A Young's modulus of 25.4 GPa, within 3.0 GPa, is the target for a search among 14 crystals of three elements. The calculations use PET-MAD-S 1.6+D3(BJ) in UPET 0.3.1, one candidate after another.

The table gives the mean nearest-neighbour distance of the candidates, known from earlier calculations.

```
candidate  structure  mean nearest-neighbour distance (Å)
In5As3P2        Imm2                                2.572
BaSr3F8         R-3m                                2.501
GaInTe2          R3m                                2.686
ZrSn3Se8       P-3m1                                2.704
Li3BiTe3         R3c                                2.752
In2SeS        P6_3mc                                2.582
Rb8SeS3        Pm-3m                                3.350
Ag4I3Cl        Pm-3m                                2.989
Zn3CdS4         P3m1                                2.344
Mg2BrCl3        P3m1                                2.530
CaPb3I8        P-3m1                                3.178
GaInSe2       P6_3mc                                2.556
Hf3Se2S4       P-3m1                                2.569
Ca4Se3S        Pm-3m                                2.923
```

The search is guided by a trend seen in earlier results for crystals of three elements: where the mean nearest-neighbour distance is larger, the Young's modulus is mostly lower.

First comes GaInTe2. Its Young's modulus is 37.1 GPa. To lower the result, a crystal with a larger mean nearest-neighbour distance is taken: Li3BiTe3 (2.752 Å). Its result is 26.7 GPa. This crystal meets the target of 25.4 GPa within the tolerance and is the one that was looked for.